Out of 12 crystals that contain oxygen, we want the one with a density of 8.3 g/cm³, within 0.1 g/cm³. Calculations use LDA in SIESTA 5.4.2 and treat one candidate at a time.

Below is the mean atomic mass of each candidate, known before the search starts.

```
candidate	structure	mean atomic mass (u)
Cu2PdO4	I4_1/a	42.50
Sr2InPO6	Fm-3m	41.70
Ba2BiSbO6	R-3	70.14
ScInO3	R32	41.55
Zr3HfO8	Amm2	48.35
V2MnCrO7	C2	29.16
HfGeO4	Cmmm	52.52
Ba2NaBrO6	Fm-3m	47.35
SrPbO2	Pmc2_1	81.70
BaPbO3	R3m	78.51
MgZnO2	R3m	30.42
SnO2	CdI2 type	50.24
```

Previous results for crystals that contain oxygen indicate that the density is mostly higher when the mean atomic mass is higher. That helps us choose among the candidates.

For Cu2PdO4, the first crystal we calculate, the density is 7.2 g/cm³.

With the value too low, the next choice is HfGeO4, which has a higher mean atomic mass of 52.52 u and gives 8.1 g/cm³.

The result is below target, so Ba2BiSbO6, with a higher mean atomic mass of 70.14 u, is next. It gives 7.6 g/cm³.

Against the expected trend, Ba2BiSbO6 takes us further from the target. The mean atomic mass alone does not decide the outcome, and we go on. As the value falls short of the target, the next candidate is chosen with a higher mean atomic mass. This is BaPbO3 (78.51 u), which yields 8.3 g/cm³.

The search ends here, since this is the crystal we wanted.